The aim is to find the thickness of a film with (001) faces at which the density of states near the Fermi level of Pt2Mo (Immm) reaches 1.93 states/eV per atom, within 0.06 states/eV per atom. This is determined by calculations with PBEsol in VASP. Of all conceivable settings, runs are possible only at 4.1, 8.3, 12.4 and 16.5 Å.

An initial calculation at 12.4 Å resulted in 0.84 states/eV per atom. The value falls short of the target, and with a single point the direction of change is unknown. A second calculation at 8.3 Å gave 0.88 states/eV per atom. Since the target was approached but not reached, the setting was taken further to 4.1 Å, where 1.96 states/eV per atom was obtained. This is within the tolerance of the target, and the search was ended after three runs.